Among 12 crystals that contain gold, I searched for the one whose band gap is 1.70 eV, with a tolerance of 0.10 eV. I calculated the band gap for each candidate in turn using HSE06@PBE in GPAW. For the geometry of each crystal I used structures relaxed earlier with PBE.

Before calculating anything, I listed the known mean atomic mass of every candidate.

| candidate | mean atomic mass (u) |
|---|---|
| RbAu2Br3 (Cmcm) | 120 |
| Au2SnS3 (Cc) | 101 |
| RbAgAu6S4 (Cm) | 125 |
| RbKAu6S4 (Cm) | 120 |
| Cs2InAuBr6 (Pmn2_1) | 106 |
| K2CdAu4S4 (Ibam) | 101 |
| AuAsO4 (C2/c) | 56 |
| LiAuTe (Fddd) | 111 |
| Rb3AgAu2C6N6 (P-1) | 51 |
| Rb3Au3Sb2 (R-3m) | 136 |
| KAuF4 (I4/mcm) | 52 |
| Cs2CdAu4S4 (Ibam) | 118 |

My choice was guided by a trend in earlier results for crystals that contain gold: those with a higher mean atomic mass mostly have a smaller band gap. I started with K2CdAu4S4, which gave 2.87 eV. Because the result was too high, I looked for a higher mean atomic mass and chose Rb3Au3Sb2 at 136 u. I got 1.67 eV. I took this crystal as the answer, having made two runs.